Question: at what share of Bi replaced by Sb is the film height of Bi2TeSe2 (single layer) equal to 7.193 Å, within 0.007 Å? Method: PBE calculations with GPAW 26.7.0. Only the settings 0, 33.3, 50, 83.3 and 100 % are available for runs.

A first run at 100 % gives 7.160 Å. The first result, taken at an end of the range, was too low. That leaves settings on one side only, so we go on with 83.3 %, which yields 7.196 Å. The result is within the tolerance, so no more runs are needed. The search took two runs. For exactly 7.193 Å, interpolation between the runs gives about 84.7 %.